Goal: find the strain along [100] under uniaxial stress at which the band gap of Y3Al2GaIn2N8 (Cm) reaches 3.118 eV, within 0.010 eV. Calculations with PBE0+D3(BJ) in the unnamed code answer this. The crystal structures had been relaxed with PBEsol before these calculations. Possible settings: -2.4, -1.2, 0, +1.2 and +2.4 % only.

A first calculation at 0 % yields 3.041 eV. The result lies below the target, so a second run at +1.2 % is needed to find the direction. It gives 2.969 eV. Following a straight line through the last two runs, about -1.3 % should hit the target. At -1.2 %, the nearest setting available, the result is 3.099 eV. The last step went the right way but not far enough, so the next run is at -2.4 %, further on. It gives 3.123 eV. The search ends with this run, as the result lies within the tolerance.